### Finding the pressure at which NbP (I4_1md) reaches a target lattice parameter a

Which pressure gives NbP (I4_1md) a lattice parameter a of 3.2933 Å, within 0.0020 Å? Runs with PBEsol in VASP are carried out until this is settled. Calculations can be carried out only at the following settings: 0, 2.5, 5 and 7.5 GPa.

At 2.5 GPa, the calculation yields 3.3098 Å.
It is known that pressure usually shortens the lattice parameters. With the present value too high, the search therefore continues with 7.5 GPa, and the result is 3.2895 Å.
The target lies between the results at 2.5 GPa and 7.5 GPa, so the next run is made at 5 GPa, between them. It gives 3.2994 Å.
No available setting meets the tolerance. The target of 3.2933 Å falls between the results for the neighbouring settings 5 GPa and 7.5 GPa, and the closest result is that of 7.5 GPa, namely 3.2895 Å. Linear interpolation between the two places the target at about 6.5 GPa.